This section searches 12 crystals of 5 elements for one with a band gap of 6.9 eV to within 0.2 eV, calculating the band gap of each candidate in turn with HSE06@PBE in GPAW 26.7.0. All structures had been relaxed with PBEsol before these calculations. Each candidate is listed with its mean atomic mass, which is already known.

```
candidate       structure  mean atomic mass (u)
BaTaAlPbO6          F-43m                  64.8
BaLi2MgP2O8         P-3m1                  26.1
MgAlIn3CdO8           R3m                  45.4
SrLi2TaNbO7          Cmcm                  40.6
KSrCO3F             P-6m2                  29.4
Zn3AlGa2In3O12         Cm                  42.8
Na8Tl2Br2ClF7          Pm                  46.0
CsRbInAgCl6         F-43m                  65.4
SrHfTaNbO8             Cm                  55.7
GaInP2N4O2             P1                  33.5
Cs2SnPbBr5Cl         Amm2                 102.7
CsRbLiInCl6         F-43m                  55.3
```

Earlier results for crystals of 5 elements show that those with a higher mean atomic mass mostly have a smaller band gap. This guides the choice of candidates.

1. The first candidate is Cs2SnPbBr5Cl. Its band gap comes out as 1.3 eV.
2. Below target, so the next choice is GaInP2N4O2, with a lower mean atomic mass of 33.5 u. It yields 4.6 eV.
3. The result is too low. BaLi2MgP2O8, with a lower mean atomic mass of 26.1 u, follows and gives 6.8 eV.

This crystal satisfies the tolerance for the target value 6.9 eV, which ends the search after three runs.